# Searching over the strain along [110] under uniaxial stress to reach a target density for YAl8Cu4 (I4/mmm)

In this example we wanted to know at which strain along [110] under uniaxial stress the density of YAl8Cu4 (I4/mmm) reached 4.79 g/cm³, within 0.01 g/cm³. We answered this with PET-OMAD-S calculations in UPET. We restricted ourselves to -3, -1.5, 0, +1.5 and +3 %, because no calculations could be carried out at any other setting.

As a starting point we chose +3 %. The result was 4.73 g/cm³.

We were too low at this stage. Since stretching a crystal usually lowers its density, we moved to 0 %, on the side that should correct this. That run gave 4.79 g/cm³.

Since this was close enough to the target of 4.79 g/cm³, no further runs were needed.